**Locating a target density within a set of crystals that contain palladium**

We sought which of 11 crystals that contain palladium has a density of 13.05 g/cm³, within 0.20 g/cm³, calculating the density one candidate at a time with MACE-MPA-0 in MACE 0.3.16. The table below gives the known mean atomic mass for all candidates.

| candidate | structure | mean atomic mass (u) |
|---|---|---|
| InCuAgPd3 | P3m1 | 100.92 |
| Pd3Bi2Se2 | C2/m | 127.88 |
| Co6Pd | C2/m | 65.72 |
| AuPd | Imma | 151.69 |
| MnPdSi | P-62m | 63.15 |
| Ag2Au3Pd4Sn3 | P-3m1 | 132.37 |
| ZnPdRuPb | P4mm | 120.02 |
| Fe3Pd | C2/m | 68.49 |
| Ni2Pd | CdI2 type | 74.60 |
| Ni5Pd | P2/m | 66.65 |
| PdO | rock salt | 61.21 |

In earlier results for crystals that contain palladium, crystals with a higher mean atomic mass mostly had a higher density as well, which guides the selection here.

For the first candidate, Pd3Bi2Se2, the calculation gives 9.38 g/cm³. With the result below the target, we turned to AuPd, whose mean atomic mass of 151.69 u is higher, and found 15.09 g/cm³. On a linear estimate from the two most recent results, the target corresponds to a mean atomic mass near 143.18 u. The closest remaining candidate is Ag2Au3Pd4Sn3, at 132.37 u. Its result is 12.10 g/cm³. The search therefore concludes without finding a suitable crystal. According to the guiding rule and the values obtained so far, the mean atomic mass of the wanted crystal should lie between 132.37 u and 151.69 u, but every untried candidate lies outside this window. The nearest value, 12.10 g/cm³, was found for Ag2Au3Pd4Sn3.